What pressure brings the lattice parameter a of ThAu2 (P6/mmm) to 4.855 Å, within 0.002 Å? This was settled by calculations with SevenNet-0, using SevenNet. Calculations are restricted to the settings 0, 1.5, 3, 4.5 and 6 GPa, and no others can be run.

A first run was made at 0 GPa and gave 4.875 Å. It is known that pressure usually shortens the lattice parameters. With the current value too high, the search was therefore moved to 3 GPa, where 4.854 Å was found. The target of 4.855 Å is met within the tolerance, so no further runs were needed.